### Search over pressure for a target volume per atom in Ni4B3 (Pnma)

For Ni4B3 (Pnma), runs with PET-OMAD-S in UPET search for the pressure that brings the volume per atom to 8.06 Å³, within 0.01 Å³. At settings other than 0, 3, 6 and 9 GPa, no runs can be done.

A first calculation at 0 GPa returns 8.15 Å³. Next is 6 GPa, chosen because pressure lowers the volume per atom and the value so far is too high. It gives 7.98 Å³.

Drawing a straight line through the last two points puts the target near 3.2 GPa, so 3 GPa comes next and gives 8.06 Å³. Target reached: 3 GPa gives 8.06 Å³, close enough to 8.06 Å³, after three runs in all.